## Search for the strain along [100] under uniaxial stress that gives Mg3ZnSe2S2 (I4/mmm) a target volume per atom

The question is at which strain along [100] under uniaxial stress the volume per atom of Mg3ZnSe2S2 (I4/mmm) reaches 19.157 Å³, within 0.010 Å³. Calculations with MACE-MPA-0 in MACE answer it. Runs are possible only at the following settings: 0, +0.75, +1.5 and +2.25 %.

The first setting is 0 %. It yields 19.022 Å³. The last result was too low. It follows from physics that stretching a crystal usually gives it more volume. The search accordingly proceeds to +0.75 %. The run gives 19.091 Å³. A linear estimate from the last two runs gives about +1.47 %. The closest setting available is +1.5 %. The run there gives 19.162 Å³. The target of 19.157 Å³ is met within the tolerance. The search stops here.